The problem is to find which of 10 crystals that contain tin has an elastic constant C13 of 86.5 GPa, within 3.0 GPa. The elastic constant C13 is calculated with MACE-MPA-0 in MACE 0.3.16, for one candidate at a time.

Earlier work has established the volume per atom of all candidates. The values are as follows.

| candidate | volume per atom (Å³) |
|---|---|
| ZnSnAsP (R3m) | 24.91 |
| SnSiO4 (P-3m1) | 22.27 |
| Si4Ge7Sn3 (R3m) | 24.76 |
| AuRhSn2 (P-3m1) | 21.27 |
| MgSnTe2 (P4/mmm) | 29.97 |
| ZrNi2Sn (P6_3/mmc) | 16.06 |
| CuSnO3 (R32) | 11.68 |
| InAu6Sn (P4/mmm) | 19.31 |
| InCu9SnSb (P4mm) | 14.54 |
| BaSnTeO2 (P4/mmm) | 23.69 |

The choice is guided by a tendency seen in earlier results for crystals that contain tin: a larger volume per atom mostly goes with a lower elastic constant C13. The search starts at CuSnO3, whose calculated elastic constant C13 is 111.9 GPa. Since the value is too high, the next candidate should have a larger volume per atom. We choose ZrNi2Sn (16.06 Å³), which gives 87.8 GPa. This meets the requirement, and the search is complete after two runs.